# Selecting from crystals that contain arsenic by maximum zone-centre phonon frequency without LO shift

Which of 12 crystals that contain arsenic reaches a maximum zone-centre phonon frequency without LO shift of 1073.7 cm⁻¹, within 30.0 cm⁻¹? To answer this, the maximum zone-centre phonon frequency without LO shift is computed with SevenNet-l3i5+D3(BJ) in SevenNet for one candidate at a time. For each candidate, the mean nearest-neighbour distance is known from previous calculations. The values are as follows.

| candidate | structure | mean nearest-neighbour distance (Å) |
|---|---|---|
| BaHgAsF | P4/nmm | 2.753 |
| In4SbAs2P | Amm2 | 2.624 |
| As2Te3 | C2/m | 2.753 |
| Cd2AsCl | R3m | 2.600 |
| TaBi2AsO8 | P2/c | 1.886 |
| Al2AsP | R3m | 2.380 |
| MgSiAs2 | I-42d | 2.421 |
| AlGa4As4P | Cm | 2.412 |
| Al2AsPO8 | P222 | 1.682 |
| Al4SbAs3 | Cm | 2.492 |
| AlIn2Sb2As | P3m1 | 2.648 |
| AlInAs2 | P-4m2 | 2.517 |

Among crystals that contain arsenic, earlier results show that those with a larger mean nearest-neighbour distance mostly have a lower maximum zone-centre phonon frequency without LO shift. This guides the choice of the next candidate. The first calculation, for Al2AsP, yields 421.0 cm⁻¹. This is too low, so the next candidate should have a smaller mean nearest-neighbour distance. The choice is Al2AsPO8, whose mean nearest-neighbour distance is 1.682 Å, and it gives 1057.5 cm⁻¹. The result matches the target of 1073.7 cm⁻¹ within the tolerance, so the search stops with this crystal.